# Setting the density of ZnTe (zinc blende) by pressure

At which pressure does the density of ZnTe (zinc blende) reach 6.15 g/cm³, within 0.03 g/cm³? MS2 calculations in GPAW 26.7.0 are used to find out. Runs are available only at 0, 1.5, 3 and 4.5 GPa.

The first run, at 0 GPa, gives 5.75 g/cm³.

The last result is too low. Given that pressure raises the density, the search continues with 1.5 GPa. The result there is 5.92 g/cm³.

A straight line through the last two runs reaches the target at about 3.5 GPa. The nearest available setting, 3 GPa, gives 6.07 g/cm³.

From the last two runs, a straight line places the target at roughly 3.8 GPa, so the nearest available setting, 4.5 GPa, is run next and gives 6.20 g/cm³.

The target of 6.15 g/cm³ lies between the results for the neighbouring settings 3 GPa and 4.5 GPa, but neither is within the tolerance. The closest is 4.5 GPa, with 6.20 g/cm³. A straight line between the two results reaches the target at about 3.9 GPa.